## Biaxial strain in its plane required for a target film height in ReMoS4 (single layer)

For ReMoS4 (single layer), runs with PBE in SIESTA were used to locate the biaxial strain in its plane that gives a film height of 3.20 Å ± 0.01 Å. Results exist for the settings -1.6, -0.8, 0, +0.8 and +1.6 % only. Intermediate settings were not computed.

The first run, at 0 %, gives 3.29 Å. The result lies above the target. To establish the direction, a second calculation is performed at −0.8 %, which yields 3.32 Å.

On a straight line through the last two results, the target lies at approximately +2.40 %. At +1.6 %, the closest available setting, the value is 3.20 Å. The search therefore ends, having required three runs in total.